The electron affinity of SiC (wurtzite) depends on the thickness of a hydrogen-capped film with (10-10) faces. We seek the setting that gives 2.56 eV, within 0.03 eV, using calculations with LDA in Quantum ESPRESSO 7.5. The admissible settings for a run are 5.3, 8, 10.6 and 13.3 Å. No other values can be treated.

The first run, at 8 Å, gives 2.34 eV. This is too low. With a single run the direction is not yet known, so a second run is made at 5.3 Å. It gives 1.98 eV. Since the last step went the wrong way, we reverse direction and try 10.6 Å. This gives 2.55 eV. The result therefore meets the target within the tolerance. In total, three runs were needed.